For Al4InSb5 (R3m), which pressure brings the mean nearest-neighbour distance to 2.654 Å, within 0.003 Å? We calculate it with PBEsol, using VASP. The settings we can actually compute are 0, 1, 2 and 3 GPa, and no others.

Run one, at 0 GPa: 2.679 Å. We are too high at the moment. We know that pressure usually brings the atoms closer together. That points to 1 GPa, which gives 2.663 Å.

The linear estimate from the last two runs is about 1.6 GPa. The nearest setting we can use is 2 GPa: 2.648 Å. The target 2.654 Å falls between the results for 1 GPa and 2 GPa, which sit next to each other in the list of settings. Both miss the tolerance. The best we can do is 2 GPa, with 2.648 Å. Interpolating linearly, the target would be hit at about 1.6 GPa.